**Searching crystals that contain silver for a given elastic constant C44**

This section looks for one among 10 crystals that contain silver with an elastic constant C44 of 24.1 GPa, within 0.7 GPa. Candidates are calculated one at a time with GFN1-xTB in tblite 0.8.0. Earlier calculations give the mean nearest-neighbour distance for every candidate. They are listed below.

| candidate | structure | mean nearest-neighbour distance (Å) |
|---|---|---|
| CdAg6Cl8 | Fm-3m | 2.65 |
| Ag3Br2Cl | P-3m1 | 2.86 |
| AgW3S3 | P6_3/m | 2.58 |
| NaAg3I4 | P-43m | 2.87 |
| CuAg3I4 | R-3m | 3.00 |
| CuAgCl2 | R3m | 2.43 |
| CuAg3Br4 | R-3m | 2.85 |
| Ag5AuCl6 | R3 | 2.62 |
| Ag3IBr2 | P-3m1 | 2.97 |
| CuAg3Cl4 | R-3m | 2.70 |

Earlier work on crystals that contain silver gives a rule. A larger mean nearest-neighbour distance mostly means a higher elastic constant C44. The search follows this rule. First, CuAg3Br4 is calculated. The result is 17.9 GPa. This is too low. So the next candidate should have a larger mean nearest-neighbour distance. It is CuAg3I4, with a mean nearest-neighbour distance of 3.00 Å. It gives 23.8 GPa. The value is close enough to 24.1 GPa. This crystal is therefore the answer.